# Finding the biaxial strain in the (0001) plane that gives Te (P3_121) the wanted density

Our goal here: a density of 5.877 g/cm³ for Te (P3_121), within 0.010 g/cm³, by choosing the right biaxial strain in the (0001) plane. All runs are done with PBE in VASP 6.6.1. Calculations are limited to this set: -1, 0, +1 and +2 %.

At +1 %, our first calculation gives 5.963 g/cm³.

It helps to remember that stretching a crystal usually lowers its density. Our value is too high, so +2 % is the next setting on the right side, and it gives 5.879 g/cm³. The result lies within the tolerance, which completes the search.